On the share of P replaced by As required for a given Poisson's ratio of MgP4 (P2_1/c)

Which share of P replaced by As brings the Poisson's ratio of MgP4 (P2_1/c) to 0.2678, within 0.0008? Calculations with PBEsol in VASP 6.6.1 can answer this. It should be said that the calculations are restricted to 12.5, 50, 75 and 100 %.

At 12.5 %, the calculation gives 0.2533.

With the first run at the end of the available range giving a value that is too low, all remaining settings lie on one side of it. Of these, 75 % is tried next and gives 0.2674.

With the result inside the tolerance, the search stops at this point.